The aim here is to find the pressure at which Y (hcp) has a lattice parameter c of 5.58 Å, give or take 0.01 Å. Each run uses PBEsol in ABINIT 10.8.3. Runs can be done only at 0, 1.5, 3, 4.5 and 6 GPa, and at no other settings.

At 6 GPa, the first result is 5.41 Å. So far the result is too low, and pressure usually shortens the lattice parameters. That points to 4.5 GPa, and the run there gives 5.45 Å. Using a straight line through the two latest runs, the estimate is about -0.4 GPa. The nearest setting available is 0 GPa. Result: 5.60 Å. Since the target falls between the results at 0 GPa and 4.5 GPa, we try 3 GPa, which lies in between. The result is 5.50 Å. The target lies between the results at 0 GPa and 3 GPa, so the next run is at 1.5 GPa, between the two. It gives 5.54 Å. The search ends without a match. The target of 5.58 Å falls between the results for the neighbouring settings 0 GPa and 1.5 GPa, and both miss the tolerance. 0 GPa comes closest with 5.60 Å. Interpolating linearly puts the target at roughly 0.5 GPa.